Using MACE-MPA-0 in MACE, we looked for the shear strain between [0001] and [1-100] at which the mean nearest-neighbour distance of ZrHfC2 (R-3m) equals 2.311 Å to within 0.001 Å. Only the settings 0, +1.8, +3.6 and +5.4 % are available for runs, so the search is limited to these.

A first run at +1.8 % comes out at 2.329 Å. The value is too high, and one run cannot show which direction helps, so we add a run at +5.4 %, giving 2.310 Å. That is close enough to the target of 2.311 Å, and no further runs are needed. An interpolation between the runs places the exact value of 2.311 Å at about +5.21 %.